The aim is to find, among 9 crystals that contain gallium, a crystal with an effective hole mass of 0.33 mₑ, accepted within 0.01 mₑ. Each candidate is calculated separately with rSCAN, using GPAW. Before these calculations, the structures had been relaxed with a different method, r2SCAN+D3(BJ). The table below lists the band gap of each candidate, taken from earlier calculations.

```
candidate,band gap (eV)
GaInSeS (R3m),1.28
Ga8Te3Se3S2 (Pm),1.06
GaTe (R3m),0.62
Ga2TeSe (P-6m2),0.47
AlGaIn2Te4 (P3m1),0.82
GaInTe2 (P-6m2),0.61
Ga2TeSe (R3m),0.88
Ga3SbTe4Se2 (Pm),0.54
Ga2TeSe (P6_3mc),0.88
```

Earlier results for crystals that contain gallium show that those with a larger band gap mostly have a larger effective hole mass. The next candidate is chosen with this in mind.

1. The first calculation is for GaTe. Its effective hole mass comes out as 0.23 mₑ.
2. To bring the value up, the next candidate should have a larger band gap. The choice is Ga8Te3Se3S2, at 1.06 eV, which gives 0.33 mₑ.

This crystal is the one that was looked for, so the search ends here.